We want to know the biaxial strain in the (0001) plane for which the strain normal to the plane of Sc4InN5 (R-3m) comes to 1.34 % within 0.10 %. Calculations with PET-MAD-S 1.6, carried out in UPET, will tell us. You are limited to the settings -3, -1.5, +1.5 and +3 %, and no runs can be made at values in between.

At −1.5 %, where we start, the calculation gives 0.67 %.

Since the value is too low and a crystal that is stretched in a plane usually gets thinner across it, there is no need to test settings on the other side. The next run, at −3 %, produces 1.39 %.

This meets the target of 1.34 % within the tolerance, and the search is complete.

Interpolated between the runs, the setting for exactly 1.34 % comes out at around −2.90 %.